Films that contain oxygen screened by electron affinity

WC calculations in SIESTA 5.4.2, done one candidate at a time, are used to find which of 14 films that contain oxygen has an electron affinity within 0.10 eV of 5.63 eV. All calculations start from structures previously relaxed with PBE. From earlier calculations we already know the band gap of every candidate, as the following table shows.

<table>
<tr><th>candidate</th><th>crystal structure</th><th>film</th><th>band gap (eV)</th></tr>
<tr><td>Sc2O3(10-11)</td><td>R-3c</td><td>8.9 Å</td><td>3.5</td></tr>
<tr><td>ZnAlInO4(11-20)</td><td>R3m</td><td>4.9 Å</td><td>1.2</td></tr>
<tr><td>ZrGeO4(010)</td><td>P2_1/m</td><td>7.4 Å</td><td>3.2</td></tr>
<tr><td>NaCuO2(010)</td><td>C2/m</td><td>6.9 Å</td><td>0.4</td></tr>
<tr><td>SiGeO4(100)</td><td>Cmmm</td><td>15.3 Å</td><td>2.3</td></tr>
<tr><td>ZnSnO3(001)</td><td>C2/m</td><td>22.9 Å</td><td>1.5</td></tr>
<tr><td>ZrHfO4(010)</td><td>Cmmm</td><td>6.9 Å</td><td>3.5</td></tr>
<tr><td>HfO2(100)</td><td>P4_2/nmc</td><td>5.4 Å</td><td>2.6</td></tr>
<tr><td>HfTiO4(010)</td><td>P2_1/m</td><td>5.5 Å</td><td>3.6</td></tr>
<tr><td>AlGaO3(0001)</td><td>R-3</td><td>17.9 Å</td><td>3.5</td></tr>
<tr><td>LaNbSi2O8(100)</td><td>I-4m2</td><td>3.5 Å</td><td>1.1</td></tr>
<tr><td>TiO2(001)</td><td>P2_1/c</td><td>5.0 Å</td><td>2.8</td></tr>
<tr><td>Sr2TiSnO6(100)</td><td>I4/m</td><td>11.3 Å</td><td>2.6</td></tr>
<tr><td>HgSnCO(11-20)</td><td>R3m</td><td>14.5 Å</td><td>0.2</td></tr>
</table>

We can use a trend from earlier results for films that contain oxygen: those with a larger band gap mostly show a smaller electron affinity.

First, HfTiO4(010) is calculated, with a result of 3.67 eV. The result is too low. Going to a smaller band gap leads us to ZnSnO3(001) (band gap 1.5 eV), with a result of 6.08 eV. We next take SiGeO4(100), whose band gap of 2.3 eV is closest to the linear estimate of 1.9 eV from the last two results. It gives 5.63 eV. This matches the target of 5.63 eV within the tolerance, so this crystal is the one we were looking for, found after three runs.